## Finding the strain along [0001] under uniaxial stress at which RuBiO3 (R3c) reaches a target volume per atom

The question is at which strain along [0001] under uniaxial stress the volume per atom of RuBiO3 (R3c) reaches 12.44 Å³, within 0.01 Å³. We answer it with PBE calculations in Quantum ESPRESSO. Any run has to use one of -1.5, -0.75, 0, +0.75 and +1.5 %. Settings in between are not available.

The first calculation is at 0 %, and it gives 12.34 Å³. So far the result is too low. The physics helps here: stretching a crystal usually gives it more volume. Following that, we run +0.75 % and obtain 12.39 Å³. From the last two runs, a straight line gives about +1.50 %. Closest available is +1.5 %, which gives 12.44 Å³. The result matches 12.44 Å³ within the tolerance, which ends the search after three runs.